We want the density of Al2SbP (P-4m2) to come to 3.65 g/cm³, within 0.01 g/cm³, and ask which pressure achieves this. The answer comes from PBE+D3 calculations in CP2K. We can carry out runs at 0, 1, 2 and 4 GPa and at no other settings.

Starting at 0 GPa, we find 3.46 g/cm³. So far the value is too low. Physics gives a clear hint here: pressure raises the density. Following that hint, we move to 2 GPa and obtain 3.56 g/cm³. By a straight-line estimate from the two latest runs, we need about 3.8 GPa. The closest setting is 4 GPa, which gives 3.65 g/cm³. That is close enough to the target of 3.65 g/cm³, so we stop.